### Searching crystals that contain titanium for a target Young's modulus

The search is among 11 crystals that contain titanium. The target is a Young's modulus of 393.77 GPa, within 10.00 GPa. Calculations are made singly, with PET-OMAD-S in UPET.

For each candidate, volume per atom has already been calculated. The results are given in the table.

```
candidate	structure	volume per atom (Å³)
TiTaNbCN2	P1	11.12
Hf3TiC4	Pmmm	11.72
TiW2	I4/mmm	15.67
ZrTiTaSi6	P2	14.77
HfTi3Si8	Pmm2	14.42
Ti3TaNb2C6	P2/m	10.46
Zr2TiN3	Immm	11.02
ZrTiC2	P4/mmm	11.41
TiSi	rock salt	15.88
Ti2TaRu3	P4/mmm	14.58
ZrTi7Si8	Pmmm	14.53
```

The choice is guided by earlier results for crystals that contain titanium. In these, a larger volume per atom mostly went with a lower Young's modulus.

The first choice is Ti2TaRu3, with a result of 236.34 GPa. The result is too low. A smaller volume per atom is therefore sought. ZrTiC2 is chosen (11.41 Å³), and it gives 357.75 GPa. By a linear estimate, a volume per atom of about 10.47 Å³ is needed. The closest remaining candidate is Ti3TaNb2C6 (10.46 Å³). The result is 392.26 GPa. With Ti3TaNb2C6, the target is reached: 392.26 GPa. The search is complete after three runs.